Using PBE in SIESTA 5.4.2, we calculated the effective electron mass for one candidate at a time in order to find which of 13 crystals that contain tin reaches 0.38 mₑ within 0.02 mₑ. Structural relaxation had been performed separately, using PBEsol, before the properties were calculated. Values of band gap for each candidate, taken from earlier calculations, are listed below.

| candidate | structure | band gap (eV) |
|---|---|---|
| Si3SnO8 | C2/m | 3.2 |
| LaNbSn2O6 | Fm-3m | 1.3 |
| SnSiO4 | Cmmm | 2.0 |
| Si2Ge3Sn | I-4m2 | 0.3 |
| Hf3Si2Ge2SnO16 | P1 | 3.7 |
| Ge2SnN4 | P2_1/m | 1.2 |
| Al4CdSnO8 | C2/m | 0.6 |
| Hf4Si2GeSnO16 | P-4m2 | 3.7 |
| CaHf4Zn2SnO12 | Immm | 3.6 |
| BaSr2Sn3O9 | P4/mmm | 0.9 |
| MgAl4SnO8 | C2/m | 0.5 |
| Mg2SiSnN4 | Pc | 2.4 |
| ZrSn2PbO8 | Cmm2 | 1.0 |

Earlier data for crystals that contain tin suggest that the band gap and the effective electron mass vary together: where the band gap is larger, the effective electron mass is mostly larger as well. The choice of candidates followed this pattern.

The first candidate, Hf3Si2Ge2SnO16, gave an effective electron mass of 1.22 mₑ. Since the value was too high, Si2Ge3Sn was calculated next, its band gap of 0.3 eV being smaller. The result was 0.14 mₑ. Joining the last two results by a straight line gives a band gap of approximately 1.1 eV for the target. The candidate nearest to this, Ge2SnN4 (1.2 eV), returned 0.18 mₑ. To raise the value, a candidate with a larger band gap was selected. SnSiO4, with 2.0 eV, gave 0.29 mₑ. Linear estimation from the two most recent results points to a band gap of about 2.7 eV. Among the remaining crystals, Mg2SiSnN4, with 2.4 eV, is closest and gave 0.26 mₑ. The calculation for Mg2SiSnN4 moved the result in the wrong direction, showing that other factors besides the band gap play a part. The search went on. With the result below the target, the search moved to Si3SnO8, whose band gap is larger at 3.2 eV, and obtained 0.38 mₑ. This crystal thus satisfies the target of 0.38 mₑ and concludes the search.